### Search among crystals that contain aluminium for a wanted shear modulus

Which of 15 crystals that contain aluminium has a shear modulus of 15 GPa, within 3 GPa? To answer this, the shear modulus was calculated for one candidate at a time with MACE-MPA-0 in MACE 0.3.16.

The formation energy of each candidate, known from earlier calculations, is listed in the following table.

| candidate | formation energy (eV/atom) |
|---|---|
| Al3Ga4As7 (Cm) | -0.4105 |
| MgAlInO4 (Imma) | -2.5086 |
| Al2Ga2Sb3As (P-4m2) | -0.1980 |
| Al8In2Sb4AsP5 (Cm) | -0.3285 |
| AlGaS3 (R32) | -0.7376 |
| Al4NiCu (P4/mmm) | -0.2179 |
| Al3CuPt4 (P3m1) | -0.5964 |
| AlCuPt6 (P4/mmm) | -0.3914 |
| AlGaInN3 (Cc) | -0.6260 |
| SrAl2SnO6 (R3) | -2.6477 |
| Y3Sc2AlN6 (Cm) | -1.5954 |
| Al8In2As5P5 (Cm) | -0.4800 |
| AlAg6Pb (Pmm2) | 0.0185 |
| AlIn2AuSb4 (P-4m2) | -0.0653 |
| TiAlN2 (P-4m2) | -1.3033 |

Since, for crystals that contain aluminium, a higher formation energy has mostly been found together with a lower shear modulus, this trend served as a guide for the choice.

For MgAlInO4, the first candidate, the result is 76 GPa. As the value is above the target, Al8In2As5P5 is chosen next for its higher formation energy of -0.4800 eV/atom, and it gives 36 GPa. The value lies above the target. The search therefore moves to AlAg6Pb, whose formation energy of 0.0185 eV/atom is higher, and obtains 17 GPa. This crystal is therefore the one sought, and the search ends here.